Let's find which of 9 crystals of space group P-4m2 reaches a density of states near the Fermi level of 1.458 states/eV per atom, within 0.050 states/eV per atom. The density of states near the Fermi level of each candidate comes from LDA in the unnamed plane-wave code, one at a time. The table below lists the mean nearest-neighbour distance for every candidate, taken from earlier calculations.

```
candidate   mean nearest-neighbour distance (Å)
V3Fe3Co2                                   2.40
TlCuSnN2                                   2.26
MnCoNi3Pd3                                 2.53
HfVO4                                      1.96
Si3C                                       2.04
CaHfNi2C2                                  1.98
Cr2SeO                                     2.04
MnCoNi3Pt3                                 2.54
TiTlCuN2                                   2.15
```

Among crystals of space group P-4m2, a larger mean nearest-neighbour distance has mostly gone with a higher density of states near the Fermi level in earlier results, so we can use the mean nearest-neighbour distance as a guide. Let's begin with CaHfNi2C2. Its density of states near the Fermi level is 0.468 states/eV per atom. Since that's too low, we look for a larger mean nearest-neighbour distance. For V3Fe3Co2 the mean nearest-neighbour distance is 2.40 Å, and the result is 1.126 states/eV per atom. The value is below the target, so we move to MnCoNi3Pt3, with its larger mean nearest-neighbour distance of 2.54 Å. It gives 1.426 states/eV per atom. That meets the target: MnCoNi3Pt3 gives 1.426 states/eV per atom, after three runs in total.